Which of these 16 crystals that contain titanium reaches a Debye temperature of 468 K, within 10 K? Candidates are calculated singly with PET-OMat-S in UPET 0.3.1. The table below lists the mean atomic mass of each candidate, known in advance.

| candidate | structure | mean atomic mass (u) |
|---|---|---|
| TiVN2 | P-3m1 | 31.7 |
| TiCoCuRu | P4mm | 67.9 |
| HfTi2N3 | P-3m1 | 52.7 |
| TiVMnCo | P4mm | 53.2 |
| TiWSi4 | Amm2 | 57.3 |
| Ti2TaRu4Mo | P4/mmm | 97.1 |
| TiWSe2 | P-3m1 | 97.4 |
| TiWCN | P2/m | 64.4 |
| TiNbCoSi2 | I-4m2 | 51.2 |
| TiAlCoW | Pmmm | 79.4 |
| Ti3Mo2N5 | R-3m | 40.6 |
| TiTaAlRu | P4mm | 89.2 |
| TiTaCu2 | Pmmm | 89.0 |
| Ti2W5 | C2/m | 145.0 |
| Ti3NbSi4 | Pmm2 | 43.6 |
| Ti2CuRu | P4mm | 65.1 |

Guide: in earlier results for crystals that contain titanium, the Debye temperature is mostly lower where the mean atomic mass is higher.

The first candidate is TiTaCu2, with a Debye temperature of 272 K.

Too low, so the next pick has a lower mean atomic mass: TiNbCoSi2, 51.2 u, giving 468 K.

Its value matches 468 K within the tolerance, so this is the crystal looked for.